**What pressure gives GaAs (wurtzite) the wanted maximum zone-centre phonon frequency without LO shift**

I want the pressure at which GaAs (wurtzite) has a maximum zone-centre phonon frequency without LO shift of 284.41 cm⁻¹, to within 1.00 cm⁻¹. The runs are PBE calculations in GPAW. The settings available to me are 0, 1.5, 3, 4.5 and 6 GPa, and no others.

The first setting I try is 0 GPa. Result: 258.09 cm⁻¹.

Result of the first run too low, and that run used the extreme setting at its end of the range. So I can only move one way. 3 GPa gives 272.11 cm⁻¹.

A straight line through the last two runs reaches the target at about 5.6 GPa. The nearest available setting is 6 GPa, which gives 284.18 cm⁻¹.

That is inside the tolerance, and I need no further runs.